This part asks at which strain along [0001] under uniaxial stress the maximum zone-centre phonon frequency without LO shift of ZnGeN2 (R3m) comes to 784.85 cm⁻¹, with a tolerance of 1.00 cm⁻¹. To answer this, calculations were run with PBEsol in GPAW 26.7.0. Calculations can only be carried out at the following settings: -2, -1, 0, +1 and +2 %.

The search starts at +2 %, where the result is 767.51 cm⁻¹. Since the first result was too low and it came from the setting at the very end of the range, the search had to move in the only direction left. This led to +1 %, which gave 774.86 cm⁻¹. The last two results suggest, using a straight line, that the target lies at about −0.4 %. The run at 0 %, the nearest available setting, gives 781.81 cm⁻¹. The change went the right way without reaching the target. Going further, to −1 %, gives 788.43 cm⁻¹. No setting gives a result within the tolerance. The settings −1 % and 0 % are next to each other, and the target of 784.85 cm⁻¹ falls between their results. Of the two, 0 % comes closest with 781.81 cm⁻¹, and a linear interpolation places the target at roughly −0.5 %.